Screening films that contain gallium by ionisation energy

Which of 12 films that contain gallium had an ionisation energy of 7.09 eV, within 0.10 eV? We calculated one candidate after another with r2SCAN in the unnamed plane-wave code.

The band gap of each candidate was known from earlier calculations:

```
candidate	crystal structure	film	band gap (eV)
AlGa2As3(100)	Imm2	4.0 Å	2.0
TaGaO4(001)	P2/c	7.4 Å	3.5
AlGa3As2P2(010)	Cm	7.9 Å	1.5
NbGaO4(100)	I-4m2	3.8 Å	4.4
GaAlP2(110)	Pmc2_1	10.0 Å	1.9
GaIn5N6(10-10)	P31m	15.6 Å	0.5
AgGaS2(110)	I-42d	14.0 Å	2.0
Ga2InB2Sb5(11-20)	R3m	4.1 Å	1.3
GaAlAs2(11-20)	P3m1	4.0 Å	2.2
Al3GaO6(11-20)	R-3	9.8 Å	4.1
AlGa2N3(100)	Imm2	7.9 Å	2.2
Ga2AsP(11-20)	R3m	7.8 Å	1.4
```

The choice was guided by earlier results for films that contain gallium: a larger band gap mostly went with a higher ionisation energy.

1. The search began with AlGa2N3(100), at 5.79 eV.
2. The value fell short of the target, so we moved to a larger band gap and took TaGaO4(001) (3.5 eV), which gave 7.07 eV.

This was the crystal being looked for, and the search ended there.